Finding the biaxial strain in the (0001) plane at which GaAs (wurtzite) reaches a target in-plane stress

At which biaxial strain in the (0001) plane does the in-plane stress of GaAs (wurtzite) come to −2.5 GPa, within 0.2 GPa? This was determined from PBEsol calculations in VASP 6.6.1. Only the settings -1.5, -0.75, +0.75 and +1.5 % are accessible in the present set of runs.

We started at −0.75 %, which gives −1.2 GPa. At this stage the result was too high. It is known that more stretching needs more tensile stress, so −1.5 % was chosen next, giving −2.6 GPa. Since this result is within the tolerance, no further runs were needed. In total, the search took two runs.